Among 13 crystals of space group Pc, we look for one with a band gap of 2.29 eV, to within 0.20 eV. Calculations use r2SCAN in the unnamed plane-wave code, one candidate per run.

From earlier calculations, the volume per atom of each candidate is already known:

```
candidate  volume per atom (Å³)
TaAsP4O10                14.367
TaSbP4O10                14.601
TaNbP2                   15.850
ZrTiO4                   10.959
ZrWO4                    11.052
Mg2SiGeN4                11.154
GeSnO4                   16.867
TaAlO4                    9.730
Si3Ge3Sn2                24.587
TaBiP4O10                14.759
AlGaSiO5                 11.169
Mg2GeSnN4                12.819
Mg2SiSnN4                12.203
```

The choice is guided by earlier results for crystals of space group Pc, where a larger volume per atom mostly went along with a smaller band gap. The calculation for Mg2SiSnN4, our first candidate, gives a band gap of 2.74 eV. That result is too high, so a crystal with a larger volume per atom comes next: Mg2GeSnN4, whose volume per atom is 12.819 Å³. It gives 2.29 eV. This is the crystal we were looking for, so the search ends here.